Target: a density of 11.7 g/cm³, within 0.3 g/cm³. Candidates: 9 crystals of space group I4/mmm that contain tungsten. Each is calculated in turn with PET-OMat-S in UPET.

The table lists the mean atomic mass of all candidates, known beforehand.

```
candidate	mean atomic mass (u)
TiW2	139
Ta2W	182
Nb5W3C8	70
CrW2MoO12	44
V2W	95
Al2W	79
Ni2W	100
Nb2W	123
Ba2CuWO6	62
```

In earlier data on crystals of space group I4/mmm that contain tungsten, candidates whose mean atomic mass is higher mostly also have a density that is higher. The next pick relies on this.

The search starts with Ba2CuWO6. The result is 7.3 g/cm³. Too low, so the search moves to a higher mean atomic mass. Nb2W has 123 u and gives 11.7 g/cm³. This crystal meets the target. Done.